At what biaxial strain in the (100) plane does the volume per atom of Si7Ge (Amm2) reach 20.292 Å³, to within 0.030 Å³? In this example we answer that question with PBEsol calculations in GPAW. Runs are possible at -1, -0.5, 0, +0.5 and +1 %, and at no other settings in between or beyond these.

We begin at 0 %, which gives 20.442 Å³. At the moment the value is too high. It helps to recall that stretching a crystal usually gives it more volume. Following this, we choose -1 %, and the result is 20.151 Å³. If we draw a straight line through the last two results, it meets the target at roughly -0.52 %. We therefore run at -0.5 %, the closest available setting, and get 20.297 Å³. This is near enough to 20.292 Å³, so we stop after three runs.